Which of 13 crystals of space group Cm that contain selenium reaches a bulk modulus of 43 GPa, within 1 GPa? We answer this with PET-OMAD-S in UPET, calculating one candidate at a time.

The table below shows the mean nearest-neighbour distance of each candidate, as found in earlier calculations.

| candidate | mean nearest-neighbour distance (Å) |
|---|---|
| In2Sb2Te5Se | 2.9028 |
| In3Ag3TeSe5 | 2.7461 |
| Mg4TeSe3 | 2.5976 |
| Ti5Se3S | 2.5008 |
| Zn2Cd3Se2S3 | 2.4270 |
| Cd4SeS3 | 2.5370 |
| Cu2HgSnTeSeS2 | 2.3933 |
| Zn5CdTe3Se3 | 2.5061 |
| Zn2Cd3HgSe6 | 2.5231 |
| Cu2HgGeTeSeS2 | 2.3678 |
| ZnCd3Se4 | 2.5395 |
| Zn6Se5S | 2.3896 |
| Cu2HgSiTeSeS2 | 2.3128 |

The search draws on a trend from earlier results: crystals of space group Cm that contain selenium with a larger mean nearest-neighbour distance mostly have a lower bulk modulus.

First, we calculate Cu2HgSnTeSeS2 and obtain 61 GPa. Too high, so we choose Mg4TeSe3, whose mean nearest-neighbour distance is larger at 2.5976 Å. Its result is 43 GPa. That matches the target of 43 GPa within the tolerance, and the search ends after two runs.